Which of 10 crystals that contain lithium has an elastic constant C11 of 47 GPa, within 3 GPa? To answer this, the elastic constant C11 is computed with r2SCAN+D3(BJ), using GPAW, for one candidate at a time. Earlier calculations give the mean nearest-neighbour distance of each candidate, as listed in the following table.

| candidate | structure | mean nearest-neighbour distance (Å) |
|---|---|---|
| Li3Pb | Fm-3m | 2.85 |
| Li3P | Fm-3m | 2.54 |
| LiHg | CsCl type | 2.84 |
| Li3BrCl2 | I4/mmm | 2.52 |
| Li3Bi | Fm-3m | 2.87 |
| Li3Ge | Fm-3m | 2.66 |
| LiInS2 | I-42d | 2.43 |
| LiZnP | half-Heusler | 2.45 |
| LiZnAs | half-Heusler | 2.54 |
| Li3In | Fm-3m | 2.84 |

In earlier results for crystals that contain lithium, those with a larger mean nearest-neighbour distance mostly had a lower elastic constant C11. The search relies on this trend when choosing candidates.

1. The first calculation is made for LiInS2 and yields 53 GPa.
2. This is too high, so the next candidate should have a larger mean nearest-neighbour distance: LiZnP, with 2.45 Å. It gives 144 GPa.
3. Contrary to the rule of thumb, LiZnP gives a value further from the target. This shows that the mean nearest-neighbour distance does not decide the outcome alone, and the search goes on. Since the result is above the target, a crystal with a larger mean nearest-neighbour distance is chosen next. This is Li3Bi, whose mean nearest-neighbour distance is 2.87 Å, and its result is 45 GPa.

This crystal meets the target of 47 GPa within the tolerance, and the search ends after three runs.